For NbMoS4 (P-6m2), we searched for the biaxial strain in the (0001) plane at which the mean nearest-neighbour distance equals 2.446 Å to within 0.002 Å, using PBE+D3(BJ) as implemented in the unnamed code. The setting can take only the values 0, +1.5, +3 and +4.5 %, and no other values were available for the calculations.

The first run, at 0 %, gives 2.433 Å.

At this point the value is too low. It is known that stretching a crystal usually moves its atoms apart. Following this, we chose +3 %, which gives 2.457 Å.

The linear estimate based on the last two runs is about +1.6 %. At +1.5 %, the nearest setting available, the result is 2.445 Å.

This is within the tolerance of the target, and the search ends here.